## Tuning the density of Ga2CdTe4 (I-4) by biaxial strain in the (001) plane

Task: find the biaxial strain in the (001) plane at which Ga2CdTe4 (I-4) has a density of 5.72 g/cm³ (tolerance 0.01 g/cm³). Calculations are run with PBEsol in GPAW. No settings other than 0, +1.2, +2.4 and +3.6 % can be run.

The search begins at +3.6 %, which gives 5.61 g/cm³.

The value so far is too low. Since stretching a crystal usually lowers its density, the next setting was taken on the side this indicates: +2.4 %, which gave 5.66 g/cm³.

By a straight line through the two latest results, the target lies at about +1.0 %. The run at +1.2 %, nearest to it, gives 5.72 g/cm³.

This meets the target of 5.72 g/cm³ within the tolerance. No further runs were made.